Strain along [110] under uniaxial stress as a means of fixing the volume per atom of AlAs (zinc blende)

Aim: to find the strain along [110] under uniaxial stress at which the volume per atom of AlAs (zinc blende) reaches 23.403 Å³, within 0.009 Å³. Method: CHGNet 0.3.0 calculations in the chgnet package. The available settings are limited to -3, -1.5, 0, +1.5 and +3 %, and each run uses one of these.

Starting at 0 %, the calculation yields 23.566 Å³. The current result is too high. It is known that stretching a crystal usually gives it more volume, so the search moves to -3 %, where the value is 23.400 Å³. The result agrees with the target of 23.403 Å³ to within the tolerance, so the search is complete after two runs.